Using revPBE in GPAW 26.7.0, we vary the biaxial strain in its plane for PtTe2 (single layer) until its electron affinity comes to 4.15 eV, within 0.01 eV. Keep in mind that runs can be done only at 0, +1, +2 and +4 %.

Our first run is at 0 %. It yields 3.95 eV. An extreme setting was used first, and the result was too low. The remaining candidates all lie on one side of it. Next is +1 %, with a result of 3.99 eV. A straight line through the two latest results hits the target at about +5.0 %. The closest setting is +4 %, with a result of 4.15 eV. This meets the target of 4.15 eV within the tolerance, so no further runs are needed. In total the search took three runs.